### Searching crystals that contain nickel for a target density of states near the Fermi level

We search 10 crystals that contain nickel for one with a density of states near the Fermi level of 0.9 states/eV per atom, within 0.1 states/eV per atom, and calculate each candidate in turn with PW91 in GPAW. We start from the mean atomic mass, already known for all candidates:

| candidate | structure | mean atomic mass (u) |
|---|---|---|
| AlNiCu | I4mm | 49.74 |
| AlNiAg | I4mm | 64.52 |
| NiMo3 | Cu3Au type | 86.64 |
| FeNiPdPt | Pmmm | 104.01 |
| MnNi2Ge | Heusler | 61.24 |
| NiPdRuSi6 | P3m1 | 48.30 |
| CoNiRuSi6 | P3m1 | 43.02 |
| NiSi2 | fluorite | 38.29 |
| NiTe | NiAs type | 93.15 |
| Zn2NiAu | Heusler | 96.61 |

Earlier results for crystals that contain nickel show that those with a higher mean atomic mass mostly have a higher density of states near the Fermi level. We use this to guide the choice. Our first calculation, for NiTe, yields 0.6 states/eV per atom. We need a higher result, so we take FeNiPdPt, with a higher mean atomic mass of 104.01 u. The calculation gives 0.9 states/eV per atom. So this crystal is the one we look for, found after two runs.